The aim is to find the pressure at which Ni3Cu3Sn2 (R-3m) has a lattice parameter a of 4.08 Å (within 0.01 Å), using PET-OMat-S calculations carried out with UPET. Only the settings 0, 5, 10 and 20 GPa were accessible in the calculations.

At 0 GPa, the initial value is 4.24 Å.

Because pressure usually shortens the lattice parameters, a result that is too high points to 5 GPa as the next setting. That run gives 4.19 Å.

Next, 20 GPa is chosen as the available setting nearest to 16.0 GPa, where a straight line through the last two results meets the target. It gives 4.09 Å.

Since this is within the tolerance, no further runs are needed, and the search is complete after three runs.